The task is to locate the thickness of a film with (110) faces for which the density of states near the Fermi level of TiRu (CsCl type) equals 0.66 states/eV per atom, with a tolerance of 0.01 states/eV per atom. All runs use r2SCAN+rVV10 in VASP. The calculations start from structures previously relaxed with r2SCAN. Calculations are available only at 6.5, 8.6, 10.8 and 12.9 Å, so the question can be answered only for these settings.

The search begins at 8.6 Å, where the result is 0.63 states/eV per atom.

Because the value falls short of the target and one run gives no direction, the next calculation is made at 10.8 Å, with the result 0.61 states/eV per atom.

The last step went the wrong way, so the next run is made on the other side, at 6.5 Å. The result is 0.66 states/eV per atom.

That value is acceptable, and the search is complete.